**Density of Ga3AlN4 (Pm) as a function of biaxial strain in the (001) plane**

We determine, with PET-OMAD-S calculations in UPET 0.3.1, the biaxial strain in the (001) plane that brings the density of Ga3AlN4 (Pm) to 5.58 g/cm³ within 0.01 g/cm³. The available settings are limited to -3, -2, -1 and 0 %.

The search begins at 0 %, with a result of 5.44 g/cm³. So far the value is too low. The next setting, −1 %, is chosen on the side indicated by the fact that stretching a crystal usually lowers its density, and it gives 5.51 g/cm³. The last two runs, joined by a straight line, point to about −2.0 %. At −2 %, the nearest available setting, the result is 5.58 g/cm³. The result lies within the tolerance, so the search stops here.